## Target mean nearest-neighbour distance for NaI (rock salt): search over share of Na replaced by Li

At which share of Na replaced by Li does the mean nearest-neighbour distance of NaI (rock salt) come to 3.202 Å, within 0.010 Å? Calculations with PBEsol in VASP 6.6.1 are used to answer this. Runs can be performed at 0, 25, 75 and 100 %, and at no other setting.

Starting at 100 %, the calculation returns 2.951 Å. The first run used the extreme setting at one end of the available range, and its value was already too low. Only settings on one side of it could therefore raise the value, and the next run used 75 %, which gave 3.027 Å. A straight line through the last two runs reaches the target at about 17 %. The nearest available setting is 25 %, which gives 3.151 Å. The linear estimate from the last two runs is about 4 %. The run is made at 0 %, the nearest available setting, and gives 3.204 Å. The result agrees with the target of 3.202 Å within the tolerance, so no further runs were made.